# Target minimum direct gap for GeO2 (rutile): search over the biaxial strain in the (110) plane

This page records a search for the biaxial strain in the (110) plane that gives GeO2 (rutile) a minimum direct gap of 1.957 eV, within 0.040 eV. All runs were made with OFR2 in VASP 6.6.1. Only the settings -2.25, -1.5, -0.75 and 0 % can be used for the runs.

A first run at 0 % gives 1.653 eV. Too low a value was returned by the first run, made at an extreme setting. This left settings on a single side, of which −0.75 % was taken next. It gave 1.842 eV. The linear estimate from the last two runs is about −1.21 %. At −1.5 %, the closest setting available, 2.033 eV is obtained. The target of 1.957 eV could not be met within the tolerance. It lies between the results for −1.5 % and −0.75 %, two neighbouring settings, of which −1.5 % comes closer with 2.033 eV. Interpolating linearly between the two results, 1.957 eV is reached at about −1.20 %.